Among 8 crystals of four elements, we seek one whose volume per atom equals 15.3 Å³ within 0.3 Å³. The volume per atom is computed with PBEsol in the unnamed plane-wave code, for a single candidate per run. We already know the mean atomic mass of all candidates, as listed here.

| candidate | mean atomic mass (u) |
|---|---|
| GaSbAsN (Pmm2) | 70 |
| Ti2Al9Ni2Cu2 (P3m1) | 39 |
| Ta2V3CN4 (I4/mmm) | 58 |
| Al5GaIn2As8 (I-4m2) | 65 |
| Ba2Mn2Sb2O (P6_3/mmc) | 92 |
| AlGaSbN (Pmm2) | 58 |
| TiTaVAl5 (P4/mmm) | 52 |
| Ca2Eu2As2O (I4/mmm) | 79 |

To guide the choice, we rely on a trend seen in earlier results for crystals of four elements: where the mean atomic mass is higher, the volume per atom is mostly larger as well.

For Al5GaIn2As8, the first candidate, the volume per atom is 24.0 Å³. The value exceeds the target. A candidate with a lower mean atomic mass is Ti2Al9Ni2Cu2 (39 u), and its result is 15.3 Å³. The search is complete: this is the crystal we were after, found after two runs.